## A maximum zone-centre phonon frequency without LO shift to order: choosing from crystals of space group C2/m

Which of 13 crystals of space group C2/m has a maximum zone-centre phonon frequency without LO shift of 407.70 cm⁻¹, within 20.00 cm⁻¹? I calculated the maximum zone-centre phonon frequency without LO shift with PET-MAD-S 1.6 in UPET, one candidate at a time.

For each candidate, the volume per atom is known from earlier calculations. Here are the values.

| candidate | volume per atom (Å³) |
|---|---|
| Zr2HfTiN4 | 11.42 |
| AlIn6 | 24.78 |
| Sc5AlN6 | 10.80 |
| Zr3HfN4 | 12.03 |
| AlGaS3 | 18.98 |
| Ta2I | 21.43 |
| Pb3SeS2 | 27.67 |
| SiGePb2O8 | 11.19 |
| Zr2TiNbN4 | 11.15 |
| Sc3AlIn2N6 | 11.24 |
| Sn6Te2Se3S | 28.70 |
| Li3Os4Si3 | 12.13 |
| Sc3AlGa2N6 | 10.22 |

Among crystals of space group C2/m, earlier results suggest that a larger volume per atom mostly goes with a lower maximum zone-centre phonon frequency without LO shift. That gave me a way to choose.

The first candidate is Sc5AlN6, and its maximum zone-centre phonon frequency without LO shift comes out as 686.62 cm⁻¹.

The result is above the target, so I picked AlGaS3, whose volume per atom is larger at 18.98 Å³. It gives 415.39 cm⁻¹.

With this, the search is over: this crystal is the one I was after.